**Controlling the band gap of GaAlN2 (P3m1) through the biaxial strain in the (0001) plane**

We searched for the biaxial strain in the (0001) plane that brought the band gap of GaAlN2 (P3m1) to 2.940 eV, within 0.005 eV, using PBE calculations performed with PySCF. The geometries used here were taken from earlier relaxations with PBEsol. The grid of settings comprised -1, -0.5, 0, +0.5 and +1 % only.

At 0 %, the initial calculation yielded 2.918 eV.
The result fell short of the target. With only one point available, the direction of change was unknown, and a further run at −0.5 % gave 2.943 eV.
The result met the target of 2.940 eV within the tolerance, so no further runs were made.